Search for GaN (zinc blende): at what share of N replaced by P is the volume per atom equal to 21.12 Å³, within 0.50 Å³? Each run is an optB88-vdW calculation in CP2K 2026.2. Runs are available only at 0, 25, 50, 75 and 100 %.

The first run is at 50 %. It gives 16.13 Å³.

Too low. A second run at 100 % shows which way to go. It gives 21.02 Å³. This is within the tolerance. The search ends.